## Screening crystals that contain carbon for a given longitudinal speed of sound

The task is to find, among 10 crystals that contain carbon, a crystal with a longitudinal speed of sound of 4.647 km/s, within 0.200 km/s. We calculate the longitudinal speed of sound for one candidate after another, with SevenNet-l3i5 in SevenNet 0.13.0.

Each candidate comes with a known mean atomic mass, listed here.

| candidate | structure | mean atomic mass (u) |
|---|---|---|
| Hf8C5 | R-3m | 114.46 |
| Si5GeSnC5 | P3m1 | 32.65 |
| Si7SnC8 | P3m1 | 25.71 |
| TaVC2 | P4/mmm | 63.98 |
| Si2GeC | P-4m2 | 35.20 |
| Hf3Nb4C3N4 | Cm | 71.37 |
| Ti3NbCN3 | P4mm | 36.32 |
| TaGeSnC | P3m1 | 96.08 |
| HfWCN | P3m1 | 97.09 |
| Hf4TiCN4 | R3m | 82.99 |

Earlier results for crystals that contain carbon show that those with a higher mean atomic mass mostly have a lower longitudinal speed of sound. We use this to guide the choice of candidates. The calculation for Si2GeC comes first and gives 6.688 km/s. That lies above the target, so we look for a higher mean atomic mass. The choice is Hf3Nb4C3N4, whose mean atomic mass is 71.37 u, and the result is 6.411 km/s. We are above the target, and a crystal with a higher mean atomic mass comes next: HfWCN, at 97.09 u. Its result is 5.590 km/s. The result is above the target. We therefore choose a candidate with a higher mean atomic mass, namely Hf8C5 at 114.46 u, and obtain 4.787 km/s. With this, the target of 4.647 km/s is met, and the search among the crystals ends.